At which pressure does the lattice parameter a of LuTaO4 (P-4m2) reach 3.52 Å, within 0.01 Å? We answer this with PBE calculations in VASP. Only the settings 0, 3, 6 and 9 GPa are available for runs.

A first run at 0 GPa gives 3.56 Å. So far the result is too high. We know that pressure usually shortens the lattice parameters, so we move to 3 GPa and get 3.55 Å. The step helped but was too short. Continuing to 9 GPa gives 3.52 Å. This meets the target within the tolerance, and the search ends.